I searched for the biaxial strain in the (100) plane that gives PdPtSiGe (Pm) a mean nearest-neighbour distance of 2.441 Å, accepting a deviation of 0.001 Å. All runs used PET-MAD-S 1.6 with UPET. It should be said that the calculations are restricted to -4.5, -3, -1.5 and 0 %.

At 0 %, the calculation gives 2.452 Å.

Because stretching a crystal usually moves its atoms apart, and the current value is too high, the appropriate next step is −1.5 %. The run there gives 2.447 Å.

A straight line through the last two runs reaches the target at about −3.3 %. The nearest available setting is −3 %, which gave 2.444 Å.

Drawing a straight line through the two most recent points puts the target near −4.5 %, so the next run is at −4.5 %, the closest setting available, and it yields 2.441 Å.

That is close enough to the target of 2.441 Å, and the search concludes after four runs.